A wanted minimum direct gap within a set of crystals of space group Cm

Using GPAW with PBEsol+D3, we calculate the minimum direct gap of one candidate at a time until one of the 11 crystals of space group Cm comes within 0.1 eV of 0.5 eV. Keep in mind that the structures were not relaxed with the same method: the relaxation was done with PBEsol. To guide the search we use the mean atomic mass, already known for each candidate and listed below.

| candidate | mean atomic mass (u) |
|---|---|
| AlIn5N6 | 57.09 |
| Mg2Al3InO8 | 26.60 |
| Al7GaN8 | 23.17 |
| Al2GaN3 | 27.62 |
| Sn4Se3S5 | 72.67 |
| Al3InSn2O8 | 40.08 |
| In4AsP3 | 78.39 |
| Al4AsP3 | 34.47 |
| Al7InN8 | 25.98 |
| Zn2Al3InO8 | 32.47 |
| Al7GaSb4As4 | 65.33 |

For crystals of space group Cm, earlier results give a useful rule: the mean atomic mass and the minimum direct gap mostly move in opposite directions, so a higher mean atomic mass points to a smaller minimum direct gap. We let this guide the search.

1. The search starts at In4AsP3, and the minimum direct gap we obtain is 0.3 eV.
2. We fell short, so next comes Sn4Se3S5, whose mean atomic mass of 72.67 u is lower. Its result is 0.4 eV.

That is within the tolerance, so this crystal is the one we wanted.